Minimum direct gap of MgF2 (fluorite) as a function of pressure

Question: at which pressure does the minimum direct gap of MgF2 (fluorite) reach 12.63 eV, within 0.05 eV? Calculations with G0W0@LDA in ABINIT 10.8.3 answer it. Structures: relaxed first with PBEsol, a separate method. Only the following settings are available: 0, 4, 8 and 16 GPa.

First run: 8 GPa, giving 12.12 eV. A second run is needed to find the direction, since the value is too low. At 4 GPa it gives 11.84 eV. A straight line through the last two runs reaches the target at about 15.3 GPa. The nearest available setting is 16 GPa. It gives 12.61 eV. At 16 GPa the value is 12.61 eV. The target is met after three runs.

The following table gives each run in the order it was made.

| pressure (GPa) | minimum direct gap (eV) |
|---|---|
| 8 | 12.12 |
| 4 | 11.84 |
| 16 | 12.61 |